### Setting the minimum direct gap of Ta3VO10 (Pm): a search over pressure

Calculations with HSE06 in the unnamed plane-wave code determine the pressure at which Ta3VO10 (Pm) has a minimum direct gap of 3.272 eV, to within 0.009 eV. Geometry relaxation was done separately, with PBEsol. Runs are available only at 0, 2.5, 5 and 10 GPa.

At 0 GPa the result is 3.078 eV. The first run used the setting at one end of the range, and its value came out too low. That leaves only the settings on one side, so 5 GPa is tried next. It gives 3.169 eV. By a linear estimate the target lies at about 10.7 GPa. The next run is at the nearest available setting, 10 GPa: 3.267 eV. The target is 3.272 eV, and this result is within tolerance. The search ends after three runs.